At which biaxial strain in the (11-20) plane does the volume per atom of NiSe (NiAs type) reach 14.41 Å³, within 0.02 Å³? Calculations with LDA in GPAW 26.7.0 answer this. We can run at -2, -1, 0, +1 and +2 %. No other settings are possible.

First run: at 0 %, the value is 14.31 Å³.

The current value is too low. The next setting follows from physics, because stretching a crystal usually gives it more volume. We choose +2 %. It yields 14.53 Å³.

A straight line through the last two runs reaches the target at about +0.9 %. The nearest available setting is +1 %. It gives 14.42 Å³.

The run at +1 % gives 14.42 Å³, which meets the target of 14.41 Å³. The search took three runs.

The table gives each run in the sequence in which it was done.

```
strain (%)	volume per atom (Å³)
0	14.31
2	14.53
1	14.42
```